The aim is to find the biaxial strain in the (11-20) plane at which YSc4In2N7 (R3m) has a volume per atom of 11.625 Å³, to within 0.030 Å³. Calculations were carried out with PET-OMAD-S in UPET. The available settings are limited to -3, -2, -1 and 0 %.

A first calculation at 0 % gives a value of 11.977 Å³.

The result up to this point is too high. Given that stretching a crystal usually gives it more volume, the setting -2 % is taken next, and it gives 11.639 Å³. As this lies within the tolerance around the target value, 11.625 Å³, the search stops here after two runs.